This page records a search among 10 crystals of space group Pnma for a minimum direct gap of 5.79 eV, with a tolerance of 0.20 eV. Each candidate is calculated in turn with HSE06 in VASP 6.6.1. For the structures, we used geometries relaxed with PBE. The following table lists the candidates together with their mean atomic mass, known beforehand.

\begin{tabular}{lr}
\hline
candidate & mean atomic mass (u) \\
\hline
CuSbS2 & 62 \\
BeAl2O4 & 18 \\
VCdAgO4 & 48 \\
GeAs2S4 & 50 \\
BiSbSe3 & 114 \\
PbAs2S4 & 69 \\
BaZrS3 & 65 \\
Na2S & 26 \\
SnAs2S4 & 57 \\
TiO2 & 27 \\
\hline
\end{tabular}

Among crystals of space group Pnma, a higher mean atomic mass has mostly gone with a smaller minimum direct gap in earlier results. We use this to choose the next candidate.

We start with BaZrS3, which gives 1.82 eV. This is below the target, so we move to a crystal with a lower mean atomic mass, namely Na2S (26 u), which gives 3.15 eV. The result is too low. Choosing a lower mean atomic mass, we take BeAl2O4, whose mean atomic mass is 18 u, and get 7.96 eV. Outcome: no match. The mean atomic mass being sought should lie between 18 u and 26 u, judging by the results and the rule behind the search, yet no untried candidate has a mean atomic mass in that interval. The best we managed was 7.96 eV, for BeAl2O4.